### Screening of crystals that contain germanium for a target formation energy

Calculations with LDA in SIESTA were run one candidate at a time to find which of 11 crystals that contain germanium gives a formation energy of -0.4571 eV/atom within 0.0800 eV/atom. The volume per atom of each candidate was already known from earlier calculations and is listed below.

```
candidate	volume per atom (Å³)
Ni3PtSi2Ge2 (Pm)	13.0
Ti2PdPtSiGe (Pmm2)	16.5
NiPtSiGe (Pmc2_1)	13.8
Al2CuGeTe5 (P3m1)	24.1
YInGe2O7 (C2)	13.1
GeSb4Te7 (P-3m1)	30.0
GeSb2S4 (I-4m2)	22.5
GeBiSbTe4 (I-4m2)	31.7
ZnGeSe (P3m1)	19.1
GeO2 (rutile)	9.4
CoGe2 (Cmce)	13.8
```

The choice was guided by earlier results for crystals that contain germanium, among which a larger volume per atom mostly went with a higher formation energy.

ZnGeSe was calculated first. Its formation energy came out at -0.0143 eV/atom.

The value was above the target. NiPtSiGe followed, with a smaller volume per atom of 13.8 Å³, and yielded -0.4800 eV/atom.

This crystal fulfilled the target, -0.4571 eV/atom, and the search ended after two runs.